The aim is the biaxial strain in the (100) plane at which the density of LiSbS2 (C2/c) comes to 4.13 g/cm³, within 0.01 g/cm³. The runs use PBEsol in VASP. Calculations are available only at -1, -0.5, 0, +0.5 and +1 %.

Starting at 0 %, the value is 4.07 g/cm³. So far the result is too low. Because stretching a crystal usually lowers its density, the search moves to -1 %. The result there is 4.12 g/cm³. The target is reached at -1 % with 4.12 g/cm³, after two runs in total.